To find which of 9 films with (001) faces reaches an ionisation energy of 5.3 eV (within 0.1 eV), candidates were run one by one with PBEsol in GPAW 26.7.0.

For each candidate, the mean nearest-neighbour distance is already known from earlier calculations:

| candidate | crystal structure | film | mean nearest-neighbour distance (Å) |
|---|---|---|---|
| GaAs(001) | Pa-3 | 6.9 Å | 2.437 |
| Al2SiO5(001) | Cmcm | 4.5 Å | 1.748 |
| BaSe(001) | rock salt | 16.4 Å | 3.239 |
| Hf3V2O10(001) | – | 8 Å, V at the surface | 1.900 |
| PbS(001) | rock salt | 8.8 Å | 2.850 |
| GeSnO4(001) | P-42_1m | 6.1 Å | 1.828 |
| PbTe(001) | rock salt | 16.1 Å | 3.105 |
| KBrO4(001) | I4_1/a | 6.5 Å | 1.843 |
| Na3AlP2(001) | Ibam | 4.5 Å | 2.528 |

For films with (001) faces, earlier results link a larger mean nearest-neighbour distance to a lower ionisation energy in most cases. The choice of candidates follows that trend.

1. First up is PbS(001), at 4.4 eV.
2. Too low. Moving to a smaller mean nearest-neighbour distance, the next candidate is Na3AlP2(001) (2.528 Å), which gives 2.9 eV.
3. Contrary to the trend, Na3AlP2(001) moves the result away from the target. The search proceeds with mean nearest-neighbour distance as a rough guide only. Next, Al2SiO5(001), picked for its smaller mean nearest-neighbour distance of 1.748 Å because the last value was too low. It returns 5.3 eV.

This is the crystal the search was looking for, so it ends here.